The question was at which strain along [001] under uniaxial stress the volume per atom of NiPt3Si3Ge (Pm) came to 14.75 Å³, within 0.01 Å³. This was answered by PBEsol calculations in CP2K. Settings available for the runs: 0, +1, +2 and +3 %. Nothing in between could be run.

The first run, at 0 %, gave 14.64 Å³. Since the value was too low and stretching a crystal usually gives it more volume, the setting was moved to +1 %. That run gave 14.69 Å³. A straight line through the last two runs reached the target at about +2.2 %. The nearest available setting was +2 %, which gave 14.75 Å³. This result was close enough to the target of 14.75 Å³, within the tolerance, and the search was finished.